Finding the biaxial strain in the (0001) plane at which Ga5SbAs2P2 (R3m) reaches a target in-plane stress

To find the biaxial strain in the (0001) plane that brings the in-plane stress of Ga5SbAs2P2 (R3m) to −4.06 GPa (tolerance 0.40 GPa), we ran a series of GFN1-xTB calculations in tblite 0.8.0. Within this study, runs can be made at -3, -1.5, +1.5 and +3 % and at no other setting.

The first run, at +1.5 %, gives 1.78 GPa.
At this stage the result was too high. It is known that more stretching needs more tensile stress, so −1.5 % was chosen next, giving −2.02 GPa.
Linear estimation from the last two results places the target near −3.1 %, so we ran −3 %, which yields −4.33 GPa.
With −4.33 GPa at −3 %, the search ends after three runs.